MgTe (rock salt): the share of Te replaced by S that gives a mean nearest-neighbour distance of 2.59 Å within 0.02 Å is sought. Each run uses PET-OMAD-S in UPET. The grid of settings is fixed at 0, 25, 50, 75 and 100 %, so every run has to use one of these.

At 0 % the result is 2.95 Å. Run one sat at the edge of the available settings and came out too high. With one side left to search, 50 % is next. Result: 2.78 Å.

The step went the right way but too little. At 75 % the result is 2.70 Å. Continuing past the last setting, 100 % gives 2.59 Å. This result is close enough to 2.59 Å, and the search ends.

Runs so far, in the order they were carried out:

| share replaced (%) | mean nearest-neighbour distance (Å) |
|---|---|
| 0 | 2.95 |
| 50 | 2.78 |
| 75 | 2.70 |
| 100 | 2.59 |